The task is to find, among 11 crystals of space group P-6m2, one whose Young's modulus is 147.0 GPa to within 7.0 GPa. Each candidate is calculated separately with LDA in CP2K. The volume per atom of the candidates, from earlier calculations, is as follows.

```
candidate	volume per atom (Å³)
Al2SeS	22.393
InSe	28.217
BN	8.716
GaB3P2N2	13.180
LaAlGa	23.181
Ga2SeS	22.167
SiGe	20.582
SiSn	25.797
AlGaIn2O6	11.050
YAlN2	13.506
Mo2Te3Se	23.415
```

In crystals of space group P-6m2, as earlier results show, the Young's modulus is mostly lower where the volume per atom is larger. This points to which candidate to take.

For the first candidate, Mo2Te3Se, the calculation gives 82.5 GPa. The value falls short of the target, which points to a crystal with a smaller volume per atom. SiGe has 20.582 Å³, and its calculation gives 148.8 GPa. This crystal meets the target of 147.0 GPa within the tolerance, so it is the one we wanted.